Reaching a target lattice parameter a in As2H2C9S2Cl2 (P-1) by adjusting the pressure

This section asks what pressure brings the lattice parameter a of As2H2C9S2Cl2 (P-1) to 6.762 Å. A tolerance of 0.030 Å applies, and the calculations use HSE06+D3(BJ) in the unnamed plane-wave code. Runs can be carried out at 0, 0.5, 1 and 2 GPa, and at no other setting.

The search begins at 0.5 GPa, which yields 6.928 Å.

Because pressure usually shortens the lattice parameters, the search can respond to a value that is too high in a definite way. It continues with 1 GPa. That run gives 6.835 Å.

The last change brought the value closer without reaching the target. A further step to 2 GPa gives 6.693 Å.

The settings 1 GPa and 2 GPa are neighbours, and their results enclose the target of 6.762 Å. Both fall outside the tolerance. Of the two, 2 GPa is closer, with 6.693 Å. The target would be reached at about 1.51 GPa on a straight line between them.